## Setting the density of SrGe2PbO6 (Fm-3m) by strain along [111] under uniaxial stress

For SrGe2PbO6 (Fm-3m), I searched for the strain along [111] under uniaxial stress that gives a density of 7.996 g/cm³, within 0.008 g/cm³. The runs used r2SCAN in VASP 6.6.1. Any run would have to use one of -1.5, -0.75, 0, +0.75 and +1.5 %.

I started at +1.5 %. That gives 7.859 g/cm³.

The current value is too low. The relevant fact here is that stretching a crystal usually lowers its density. Following it, the next setting is +0.75 %. That run gives 7.897 g/cm³.

The linear estimate from the last two runs is about -1.20 %. I used -1.5 %, the closest setting, and got 8.013 g/cm³.

The results at -1.5 % and +0.75 % bracket the target. The next run was at 0 %, in between, and gives 7.936 g/cm³.

Since the target falls between -1.5 % and 0 %, I tried -0.75 %. That gives 7.975 g/cm³.

Between the neighbouring settings -1.5 % and -0.75 %, the result passes through 7.996 g/cm³. Neither of them lands within the tolerance, though. -1.5 % comes closest, with 8.013 g/cm³. If the result changed linearly between them, the target would sit at roughly -1.16 %.

I have put every run in the table below, in order.

| strain (%) | density (g/cm³) |
|---|---|
| 1.5 | 7.859 |
| 0.75 | 7.897 |
| -1.5 | 8.013 |
| 0 | 7.936 |
| -0.75 | 7.975 |